The task: among 9 crystals of space group P-4m2, find one with a minimum direct gap of 2.62 eV, within 0.09 eV. Each candidate takes a TASK calculation in GPAW 26.7.0, run one after another. The crystal structures were relaxed beforehand with another method, PBE. We already have the mean atomic mass for all of them, as listed below.

```
candidate  mean atomic mass (u)
GaAlAs2                    61.6
GaAlN2                     31.2
GaAlSb2                    85.1
CdZnS2                     60.5
Ga2AsP                     61.3
NbAlO4                     30.6
Zr2HfSiO8                  43.1
Mg2TeS                     52.1
SiGe3                      61.5
```

Earlier results for crystals of space group P-4m2 show that those with a higher mean atomic mass mostly have a smaller minimum direct gap. We use this to guide the choice. The first candidate is Ga2AsP, with a minimum direct gap of 1.99 eV. Too low. We pick a crystal with a lower mean atomic mass, Mg2TeS (52.1 u), and get 3.58 eV. Draw a straight line through the last two results: it reaches the target at a mean atomic mass of about 57.7 u. Among those left, CdZnS2 with 60.5 u is nearest. Its result is 2.88 eV. Here the search finds nothing. Going by the results and by the rule that guided the search, the mean atomic mass of the wanted crystal should lie between 60.5 u and 61.3 u. No untried candidate has a mean atomic mass in that range. Of all results, the one for CdZnS2 came closest, at 2.88 eV.